**HfSnSe2S2 (single layer): mean nearest-neighbour distance against biaxial strain in its plane**

Question: at which biaxial strain in its plane does the mean nearest-neighbour distance of HfSnSe2S2 (single layer) reach 2.5915 Å, within 0.0020 Å? Calculations with PBEsol in GPAW answer it. Runs are possible only at 0, +1.5, +3 and +6 %.

Starting at +6 % gives 2.6413 Å. The value so far is too high. Since stretching a crystal usually moves its atoms apart, the next run uses +3 %, which gives 2.6145 Å. A straight line through the last two runs reaches the target at about +0.4 %. The nearest available setting, 0 %, gives 2.5914 Å. This meets the target of 2.5915 Å within tolerance, and no further runs are needed.